Using SIESTA with revPBE, a series of runs for YSc7N8 (P2/m) was made to locate the biaxial strain in the (001) plane that gives a density of 4.749 g/cm³ to within 0.020 g/cm³. At -4.5, -3, -1.5 and 0 %, and at no other setting, runs could be performed.

The search begins at 0 %, where the result is 4.419 g/cm³. The value obtained so far is too low. Since stretching a crystal usually lowers its density, the next run uses -3 %, which gives 4.641 g/cm³. Next, -4.5 % is chosen as the available setting nearest to -4.5 %, where a straight line through the last two results meets the target. It gives 4.758 g/cm³. This lies within the tolerance, so the search ends here.